**On the biaxial strain in the (0001) plane required for a given volume per atom in Na3Sb (P6_3/mmc)**

The aim is to find the biaxial strain in the (0001) plane at which Na3Sb (P6_3/mmc) has a volume per atom of 29.400 Å³, to within 0.100 Å³. Calculations were carried out with PET-OMat-S in UPET. Runs can be carried out at -2, -1, 0, +1 and +2 % and at no other settings.

Starting at +2 %, the calculation returns 31.015 Å³. So far the value is too high. It is known that stretching a crystal usually gives it more volume. The search therefore continues with +1 %, and the result is 30.464 Å³. From a linear estimate based on the last two runs, about -0.9 % is expected to give the target. The calculation is therefore run at -1 % and returns 29.379 Å³. The result is within the tolerance, so no further runs are needed. The search required three runs in total.